Which of these 10 crystals that contain lead reaches a maximum zone-centre phonon frequency without LO shift of 152 cm⁻¹? A miss of up to 20 cm⁻¹ is allowed. We compute the maximum zone-centre phonon frequency without LO shift of one candidate after another, using MACE-MPA-0 in MACE.

The table below gives the known mean atomic mass of each candidate.

| candidate | structure | mean atomic mass (u) |
|---|---|---|
| Sr2TiPbO6 | Amm2 | 52.63 |
| Ge3Sn4Pb | Pm | 112.49 |
| Sr2NbPbO6 | I4/m | 57.13 |
| Si5Ge5Pb2 | P3m1 | 76.50 |
| MgPbSeS | Pmm2 | 85.63 |
| MnCo3Si3Pb | R3 | 65.40 |
| SnPb2Te2Se | Cm | 144.55 |
| Li2MgPbAsPO8 | P3 | 34.23 |
| Ba2SnPbO6 | Fm-3m | 69.66 |
| ZnPb3S4 | R-3m | 101.90 |

Earlier work on crystals that contain lead helps here. In those crystals, the maximum zone-centre phonon frequency without LO shift mostly falls as the mean atomic mass rises. So we pick candidates accordingly.

1. Start with Ba2SnPbO6. The calculated maximum zone-centre phonon frequency without LO shift is 671 cm⁻¹.
2. That is too high. So we pick a crystal with a higher mean atomic mass: SnPb2Te2Se, whose mean atomic mass is 144.55 u. It gives 143 cm⁻¹.

This crystal meets the target of 152 cm⁻¹. The search is complete.